Locating the pressure at which H17C20N2ClO4 (P1) attains a given lattice parameter c

We seek the pressure at which the lattice parameter c of H17C20N2ClO4 (P1) equals 9.005 Å to within 0.010 Å. The calculations use PET-OMat-S+D3(BJ) as implemented in UPET 0.3.1. Runs are limited to 0, 1.5, 3 and 4.5 GPa, and no intermediate settings are available.

We begin at 0 GPa, which gives 9.227 Å. So far the value is too high. It is known that pressure usually shortens the lattice parameters. The search therefore moves to 1.5 GPa, which gives 9.074 Å. The last step went the right way but not far enough, so the next run is at 3 GPa, further on. It gives 9.000 Å. With this, the target of 9.005 Å is met within the tolerance, and the search stops here. Between the runs, the value 9.005 Å itself would correspond to roughly 2.90 GPa.

For reference, every run discussed so far is summarised below, in the order in which it was made.

| pressure (GPa) | c (Å) |
|---|---|
| 0 | 9.227 |
| 1.5 | 9.074 |
| 3 | 9.000 |